I search 9 crystals that contain carbon for a maximum zone-centre phonon frequency without LO shift of 727.3 cm⁻¹, within 9.0 cm⁻¹. Each candidate gets its own PET-OMAD-S calculation in UPET 0.3.1.

The table below lists the mean atomic mass of each candidate, which is already known.

<table>
<tr><th>candidate</th><th>structure</th><th>mean atomic mass (u)</th></tr>
<tr><td>NbV3C4</td><td>Pm-3m</td><td>36.7</td></tr>
<tr><td>Si2GeSnC2</td><td>Cm</td><td>45.3</td></tr>
<tr><td>Ti4VC5</td><td>R-3m</td><td>30.2</td></tr>
<tr><td>HfTa3C4</td><td>I4/mmm</td><td>96.2</td></tr>
<tr><td>Zr3CN</td><td>R3m</td><td>59.9</td></tr>
<tr><td>ZrVCN</td><td>R3m</td><td>42.0</td></tr>
<tr><td>Ta3SiC4</td><td>P-43m</td><td>77.4</td></tr>
<tr><td>ZrSi7C8</td><td>Pm</td><td>24.0</td></tr>
<tr><td>Si2SnC3</td><td>Imm2</td><td>35.2</td></tr>
</table>

I let earlier results for crystals that contain carbon guide the choice. In those, the maximum zone-centre phonon frequency without LO shift is mostly lower where the mean atomic mass is higher. Si2GeSnC2 goes first, at 769.7 cm⁻¹. The value is too high. Next is Ta3SiC4, with a higher mean atomic mass of 77.4 u, and it gives 730.5 cm⁻¹. It falls within the tolerance, so this crystal is the one, found after two runs.